The task is to find the biaxial strain in the (100) plane at which Al4Ni3 (C2/m) has a density of 4.818 g/cm³, to within 0.010 g/cm³. The density is calculated with EAM in LAMMPS 22 Jul 2025. Only the settings -2.4, -1.2, 0, +1.2 and +2.4 % are available for the runs, so the answer has to be one of these.

The first run, at 0 %, gives 4.848 g/cm³. The value so far is too high. Since stretching a crystal usually lowers its density, the next setting to try is +2.4 %, which gives 4.744 g/cm³. A linear estimate based on the last two runs gives about +0.7 %. Running at the nearest setting, +1.2 %, yields 4.792 g/cm³. Between the neighbouring settings 0 % and +1.2 % the result passes the target of 4.818 g/cm³, but neither of them lands within the tolerance. Of the two, +1.2 % comes closest, giving 4.792 g/cm³. Drawing a straight line between the two results, the target would be reached at about +0.6 %.